Task for Ta (bcc): tune the biaxial strain in the (001) plane until the density of states near the Fermi level hits 1.35 states/eV per atom, within 0.01 states/eV per atom. All runs use PBEsol in the unnamed code. We can run the calculations only at 0, +1, +2 and +3 %.

We start at 0 % and get 1.30 states/eV per atom.
The value from the first run, at an end of the range, is too low. The search therefore continues on the remaining side with +2 %, and the result is 1.35 states/eV per atom.
That is within the tolerance. The search takes two runs in total.